# Finding the strain along the line at right angles to a shortest lattice vector under uniaxial stress at which WMoSe4 (single layer) reaches a target band gap

At which strain along the line at right angles to a shortest lattice vector under uniaxial stress does the band gap of WMoSe4 (single layer) reach 1.57 eV, within 0.01 eV? This question is answered by calculations with GFN1-xTB in tblite. Runs are available at 0, +0.75, +1.5 and +2.25 % and at no other settings.

At 0 %, the calculation yields 1.64 eV. An initial value above the target, obtained at the limit of the range, left settings on only one side to try. Next was +0.75 %: 1.60 eV. The last two runs suggest, by a linear estimate, a setting of about +1.31 %. The closest one available is +1.5 %, and it yields 1.56 eV. This result lies within the tolerance of the target, and the search ends here.